Screening crystals that contain germanium by band gap

To find which of 12 crystals that contain germanium reaches a band gap of 5.86 eV (within 0.20 eV), I ran GLLB-SC in GPAW on one candidate after another. The structures were relaxed beforehand with PBE, not with the method used for these values.

For each candidate I already had the mean atomic mass, shown in this table.

| candidate | mean atomic mass (u) |
|---|---|
| SiGe3Sn2N8 (Pm) | 42.5 |
| HfGeO4 (Cmmm) | 52.5 |
| Si2GeC3 (P6_3mc) | 27.5 |
| Si8GeC (P1) | 30.9 |
| Mg14SiGeN12 (I222) | 21.8 |
| SiGe5N8 (Pm) | 35.9 |
| Ge2TeSe (R-3m) | 88.0 |
| SiGe2 (C2/m) | 57.8 |
| Ge3Sn2Te5 (C2/m) | 109.3 |
| Si3GeO8 (Immm) | 23.7 |
| Hf2PdPtSiGe (Pmm2) | 126.5 |
| GeO2 (P3_221) | 34.9 |

For crystals that contain germanium, earlier results show that those with a higher mean atomic mass mostly have a smaller band gap, so I used that to guide the choice.

1. I started with Hf2PdPtSiGe, which gives 0.78 eV.
2. That is too low. The next candidate has a lower mean atomic mass. It is SiGe3Sn2N8, at 42.5 u, and it gives 2.52 eV.
3. The value is too low, so Si3GeO8 is tried next for its lower mean atomic mass of 23.7 u. It gives 5.93 eV.

That matches 5.86 eV, so this is the crystal I was after, found in three runs.